To find the pressure at which Cu2O (Pn-3m) has a change in volume per atom of -8.8 % within 0.4 %, runs at several settings are calculated with PBEsol in VASP. Calculations are available only at 5, 10, 15 and 20 GPa.

The calculation at 20 GPa, the first in the series, gives -11.0 %. At the first setting, which lies at the edge of the range, the value was too low. The search continues on the only side left, with 15 GPa, and the result is -8.9 %. This meets the target of -8.8 % within the tolerance, which ends the search.